For VWN2 (Pmn2_1), which biaxial strain in the (001) plane brings the volume per atom to 11.752 Å³, within 0.030 Å³? We calculate it with PET-OMat-S, using UPET 0.3.1. Only 0, +1.5, +3 and +4.5 % are possible settings for a run here.

Starting from 0 %, we obtain 11.436 Å³. The value so far is too low. Since stretching a crystal usually gives it more volume, the next setting to try is +3 %, and it gives 11.707 Å³.

That step went the right way but not far enough, so we go on to +4.5 %. It gives 11.835 Å³. The target 11.752 Å³ falls between the results for +3 % and +4.5 %, which sit next to each other in the list of settings. Both miss the tolerance. The best we can do is +3 %, with 11.707 Å³. Interpolating linearly, the target would be hit at about +3.5 %.